Goal: the biaxial strain in the (001) plane that brings the density of Ta3NbN4O4 (Cm) to 7.56 g/cm³, within 0.02 g/cm³. Each run is a calculation with vdW-DF-C09 in SIESTA 5.4.2. For reference, the settings that can be run are 0, +1, +2 and +3 %. Values in between cannot be computed directly.

At 0 % the result is 7.77 g/cm³.

The value so far is too high. Since stretching a crystal usually lowers its density, the next run moves to +1 %, which gives 7.66 g/cm³.

The straight line through the two latest points crosses the target at roughly +1.9 %. At +2 %, the nearest setting, the value is 7.55 g/cm³.

The target of 7.56 g/cm³ is now met within the tolerance, so the search ends after three runs.

The table below lists all runs described above, in the order in which they were made.

| strain (%) | density (g/cm³) |
|---|---|
| 0 | 7.77 |
| 1 | 7.66 |
| 2 | 7.55 |